Tuning the volume per atom of MgZnO2 (R-3m) by biaxial strain in the (0001) plane

For MgZnO2 (R-3m), the aim is a volume per atom of 8.90 Å³ within 0.03 Å³, reached by varying the biaxial strain in the (0001) plane. The runs use rigid-ion Morse in LAMMPS 22 Jul 2025. Runs can be carried out at -4.5, -3, -1.5 and 0 %, and at no other setting.

Starting at 0 %, the calculation returns 9.29 Å³. The value obtained so far is too high. Since stretching a crystal usually gives it more volume, the next run uses -3 %, which gives 8.90 Å³. This value lies within the tolerance of the target, so the search stops here.